The task is to find, among 11 crystals of three elements, one whose longitudinal speed of sound equals 3.26 km/s to within 0.10 km/s. Candidates are calculated one after another with LDA, using GPAW.

Earlier calculations provide the mean nearest-neighbour distance of each candidate, as listed below.

<table>
<tr><th>candidate</th><th>structure</th><th>mean nearest-neighbour distance (Å)</th></tr>
<tr><td>HfGeO4</td><td>I-4m2</td><td>1.9157</td></tr>
<tr><td>CuScO2</td><td>R-3m</td><td>1.8721</td></tr>
<tr><td>CuBTe2</td><td>I-42d</td><td>2.3188</td></tr>
<tr><td>ScRhSe</td><td>half-Heusler</td><td>2.5820</td></tr>
<tr><td>TaVF</td><td>Cm</td><td>2.1135</td></tr>
<tr><td>CdZnS2</td><td>P-4m2</td><td>2.3491</td></tr>
<tr><td>HfPdGe</td><td>half-Heusler</td><td>2.6044</td></tr>
<tr><td>CsLi3Br4</td><td>Pm-3m</td><td>3.0949</td></tr>
<tr><td>NaYF4</td><td>R-3m</td><td>2.2102</td></tr>
<tr><td>Hg3PbF8</td><td>Pm-3m</td><td>2.3868</td></tr>
<tr><td>AlGaS3</td><td>R3c</td><td>2.3637</td></tr>
</table>

Previous results for crystals of three elements reveal that the mean nearest-neighbour distance and the longitudinal speed of sound tend to move in opposite directions, those with a larger mean nearest-neighbour distance mostly having a lower longitudinal speed of sound. This helps to narrow the search. The search starts with HfGeO4, which gives 6.31 km/s. Too high, then. Moving to a larger mean nearest-neighbour distance leads to HfPdGe (2.6044 Å), for which the calculation returns 4.74 km/s. With the value above the target, CsLi3Br4 is chosen for its larger mean nearest-neighbour distance of 3.0949 Å. Its result is 3.22 km/s. With this value close to 3.26 km/s, the search has found its crystal after three runs.